To establish the strain along [0001] under uniaxial stress that gives AlInAs2 (R3m) a mean nearest-neighbour distance of 2.5004 Å (tolerance 0.0010 Å), a series of r2SCAN calculations was performed with GPAW. Runs are available at -3, -2, -1 and 0 % and at no other settings.

We began at −3 %, which yielded 2.4811 Å.
It is known that stretching a crystal usually moves its atoms apart. With the current value too low, the search moved to −1 %, where the result was 2.4937 Å.
The last two results, joined by a straight line, point to about +0.1 %. A calculation at the nearest available setting, 0 %, gave 2.5007 Å.
With this value inside the tolerance, the search was concluded.

All of the runs discussed so far are collected in the following table, in the sequence in which they were performed.

```
strain (%)  mean nearest-neighbour distance (Å)
−3                                       2.4811
−1                                       2.4937
0                                        2.5007
```